The aim is to find the biaxial strain in the (100) plane at which the maximum zone-centre phonon frequency without LO shift of GaCd2CuS4 (I-42m) reaches 331 cm⁻¹, within 1 cm⁻¹. Calculations with PET-MAD-S 1.6 in UPET are used to answer this. Calculations are available only at the settings -3.6, -2.4, -1.2 and 0 %.

A first calculation at 0 % gives a value of 327 cm⁻¹.

The result of the first run, made at an end of the range, is too low. Only settings on one side are left, and −2.4 % comes next, giving 335 cm⁻¹.

A straight line fitted to the previous two runs crosses the target at about −1.2 %. The next calculation uses the closest available setting, −1.2 %, and yields 331 cm⁻¹.

This meets the target of 331 cm⁻¹ within the tolerance, and the search concludes after three runs.